## Finding the biaxial strain in the (0001) plane that gives Sb (R-3m) the wanted strain normal to the plane

For Sb (R-3m), we want the biaxial strain in the (0001) plane at which its strain normal to the plane equals 1.893 % within 0.300 %. Runs with PBE in the unnamed plane-wave code settle this. Calculations were possible only at -2, -1, +1 and +2 %.

Starting with -1 %, we get 1.279 %.

The value so far is too low. Since a crystal that is stretched in a plane usually gets thinner across it, the next setting should lie on the side that corrects this, so we try -2 %, which gives 2.725 %. The results for -2 % and -1 %, two neighbouring settings, bracket the target of 1.893 %, but each lies outside the tolerance. The nearest is the one for -1 %, which gives 1.279 %. A straight line between the two results crosses the target at about -1.4 %.